Using VASP 6.6.1 with rev-vdW-DF2, runs at several settings were made to find the biaxial strain in the (010) plane at which the band gap of Ge2SeS (Pmn2_1) is 0.800 eV, within 0.030 eV. Only the settings -1.6, -0.8, 0, +0.8 and +1.6 % were available for the runs.

I started with a run at +0.8 %, which gives 0.963 eV. Because the value is too high and the direction is not yet known, the next run was made at 0 %, and it gives 0.780 eV. As this falls within the allowed deviation from 0.800 eV, the search stopped here, having taken two runs in total.